For FeSe (NiAs type), we need the strain along [1-100] under uniaxial stress at which its density comes to 7.70 g/cm³ within 0.01 g/cm³. We find it with PBEsol runs in VASP. The available settings are -1.5, -0.75, 0, +0.75 and +1.5 %, and runs are limited to these.

Starting at +0.75 %, the calculation yields 7.63 g/cm³. It is known that stretching a crystal usually lowers its density. As the current value is too low, the search moves to 0 % and obtains 7.66 g/cm³.

The linear estimate from the last two runs is about -1.00 %. At -0.75 %, the nearest setting available, the result is 7.68 g/cm³. From a straight line through the two latest results, the target should lie near -1.50 %. The closest setting, -1.5 %, gives 7.70 g/cm³. Since this falls within the tolerance, no further run is needed.